Finding a crystal with a chosen maximum zone-centre phonon frequency without LO shift among crystals of space group P6_3mc that contain sulfur

We look for a maximum zone-centre phonon frequency without LO shift of 318.7 cm⁻¹, within 7.0 cm⁻¹, among 11 crystals of space group P6_3mc that contain sulfur. The candidates are calculated one after the other with PBEsol, run in GPAW 26.7.0.

Before we begin, it helps to see what is known. Earlier calculations give the following volumes per atom for the candidates.

```
candidate	volume per atom (Å³)
ZnPbS2	25.488
ZnHgS2	22.234
Li6ZnS4	15.978
Zn2SeS	20.727
Cd2SeS	26.261
MgHgS2	24.053
Mg2SeS	24.296
ZnBeS2	16.737
Hg2SeS	27.317
HgS	25.627
ZnS	19.199
```

Among crystals of space group P6_3mc that contain sulfur, a larger volume per atom has mostly gone with a lower maximum zone-centre phonon frequency without LO shift in earlier results. This helps us decide which candidate to try.

The search opens with Cd2SeS, whose maximum zone-centre phonon frequency without LO shift turns out to be 287.8 cm⁻¹. The result falls short of the target. So we look for a smaller volume per atom and take ZnPbS2, with 25.488 Å³. Its result is 314.3 cm⁻¹. This is within the tolerance of the target, so this crystal is the one we were looking for.